Finding the pressure that gives BaNi2As2 (I4/mmm) a target volume per atom

At what pressure does the volume per atom of BaNi2As2 (I4/mmm) come to 19.817 Å³, within 0.090 Å³? To find out, we ran PET-OMat-S calculations in UPET 0.3.1 at several settings. The settings open to us are 0, 1.5, 3 and 6 GPa, and no runs are possible in between.

The first run, at 0 GPa, gives 20.324 Å³. Our current value is too high. Physics points the way here: pressure lowers the volume per atom. Following that, we moved to 3 GPa and obtained 19.377 Å³. A straight line through the last two runs reaches the target at about 1.6 GPa. The nearest available setting is 1.5 GPa, and it gives 19.819 Å³. This meets the tolerance, and the search is finished.

The runs discussed so far are summarised below, from first to last.

| pressure (GPa) | volume per atom (Å³) |
|---|---|
| 0 | 20.324 |
| 3 | 19.377 |
| 1.5 | 19.819 |